The aim is to find the biaxial strain in the (0001) plane at which the volume per atom of SiGeN2 (R3m) reaches 12.6 Å³, within 0.1 Å³. This is determined by a series of PBE+D3(BJ) calculations in VASP. Within this study, a crystal can be evaluated at -2, -1, 0, +1 and +2 % only.

At 0 %, the initial calculation yields 13.2 Å³.

The result up to this point is too high. Given that stretching a crystal usually gives it more volume, the setting −1 % is examined next. It gives 12.9 Å³.

The last two results, joined by a straight line, point to about −2.0 %. Calculation at the nearest available setting, −2 %, returns 12.6 Å³.

With this result inside the tolerance, the search is complete after three runs.